We ask at which pressure the mean nearest-neighbour distance of InTe (rock salt) reaches 3.099 Å, within 0.006 Å. We answer this with PBE calculations in Quantum ESPRESSO 7.5. Calculations are available only at 0, 1.5, 3, 4.5 and 6 GPa.

We begin with 0 GPa, which gives 3.138 Å.

The result to date is too high. The next step follows from the fact that pressure usually brings the atoms closer together. Setting 1.5 GPa gives 3.102 Å.

The result 3.102 Å at 1.5 GPa lies within the tolerance. The search ends after two runs.